For Si3GeC2 (Cm), the biaxial strain in the (001) plane is adjusted until the calculated in-plane stress lies within 0.400 GPa of -3.735 GPa. All runs use PBEsol in Quantum ESPRESSO. The set of permitted settings is restricted to -1.5, -0.75, +0.75 and +1.5 %.

A first calculation at +1.5 % returns 3.814 GPa. Present result: too high. Relevant relation: more stretching needs more tensile stress. Next setting: +0.75 %. Result at +0.75 %: 1.915 GPa. Assuming a straight line through the last two results, the target lies near -1.48 %. The run is made at the closest available setting, -1.5 %, and gives -3.601 GPa. The deviation from -3.735 GPa is within the tolerance. The search is complete after three runs.